Among 13 crystals of four elements, one with a band gap of 1.198 eV, within 0.040 eV, is sought. Candidates are calculated one at a time with PBEsol+D3 in SIESTA.

From earlier calculations, the mean nearest-neighbour distance of every candidate is already known.

| candidate | structure | mean nearest-neighbour distance (Å) |
|---|---|---|
| CdHgSeS | P3m1 | 2.525 |
| GaIn3Bi2As2 | P-4m2 | 2.692 |
| SiGe3Sn2N8 | Pm | 1.848 |
| AlGaAg2O4 | P-6m2 | 1.990 |
| MgZn2CdO4 | Ima2 | 1.972 |
| Sr2Sb2S3O2 | C2/m | 2.337 |
| MgZnCdS3 | P3m1 | 2.388 |
| AlGaIn2As4 | Pm | 2.496 |
| Ga4SbAs4P | Cm | 2.454 |
| AlInHgTe4 | I-4 | 2.684 |
| AgBiPCl | R3m | 2.714 |
| Zn6Te3SeS2 | P31m | 2.414 |
| GaInAsP | Cm | 2.440 |

Earlier results for crystals of four elements show that those with a larger mean nearest-neighbour distance mostly have a smaller band gap, and this guides the choice. MgZn2CdO4 comes first. Its band gap is 0.953 eV. The value falls short, so the next candidate has a smaller mean nearest-neighbour distance: SiGe3Sn2N8 (1.848 Å), giving 1.211 eV. Its result matches the target of 1.198 eV within the tolerance, and the search stops after two runs.